We want the pressure that brings the lattice parameter a of As2Te2O (P4/nmm) to 3.842 Å, give or take 0.003 Å. Calculations with PBE+D3(BJ), run in CP2K 2026.2, are used to find it. Only 0, 2, 4 and 6 GPa are on offer as run settings.

At 0 GPa the calculation returns 3.889 Å. Current result too high. Physically, pressure usually shortens the lattice parameters. That points towards 4 GPa, which returns 3.842 Å. Inside the tolerance, so no further runs are needed. Two runs in all.